This section determines the share of Se replaced by S at which the lattice parameter a of Zn2TeSe (P3m1) reaches 4.124 Å, within 0.004 Å. The answer is obtained from Stillinger-Weber calculations in LAMMPS 22 Jul 2025. The available runs are restricted to the settings 0, 33.3, 66.7 and 100 %.

At 33.3 %, the first run yields 4.136 Å. The value is too high, but one run alone does not indicate the direction of change, so a second run follows at 0 %, giving 4.159 Å. The direction of the last step was wrong. A run at 100 %, on the other side, gives 4.094 Å. A straight line through the last two runs reaches the target at about 54 %. The nearest available setting is 66.7 %, which gives 4.115 Å. Neither 33.3 % nor 66.7 %, which are neighbours among the available settings, gives a result within the tolerance, although the target of 4.124 Å lies between them. The nearest is 66.7 % with 4.115 Å. Interpolating linearly, the target would be reached at about 52 %.

All calculations are collected in the following table, in order of execution.

| share replaced (%) | a (Å) |
|---|---|
| 33.3 | 4.136 |
| 0 | 4.159 |
| 100 | 4.094 |
| 66.7 | 4.115 |